At which biaxial strain in the (0001) plane does the mean nearest-neighbour distance of Ge3Sn (R3m) reach 2.502 Å, within 0.001 Å? Calculations with PBEsol in VASP answer this. We can compute results at -1, -0.5, 0, +0.5 and +1 %, and at no other setting.

First, a run at 0 %. It gives 2.507 Å.
The value so far is too high. It is known that stretching a crystal usually moves its atoms apart. The next run therefore used -0.5 % and gave 2.502 Å.
This is within the tolerance, and the search ends.